Finding the strain along [110] under uniaxial stress that gives Si4GeC5 (I-4) the wanted mean nearest-neighbour distance

At which strain along [110] under uniaxial stress does Si4GeC5 (I-4) have a mean nearest-neighbour distance of 1.872 Å? We accept a deviation of 0.001 Å. The calculations use LDA in CP2K 2026.2. Only the settings -3, -2, -1 and 0 % can be used for the runs.

First we calculate at 0 %. This gives 1.877 Å.

So far the result is too high. We use a known fact here: stretching a crystal usually moves its atoms apart. This points to −2 %, which gives 1.866 Å.

From the last two runs, a straight line points to about −0.9 %. We use −1 %, the nearest available setting. The result is 1.872 Å.

This lies within the tolerance. The search took three runs.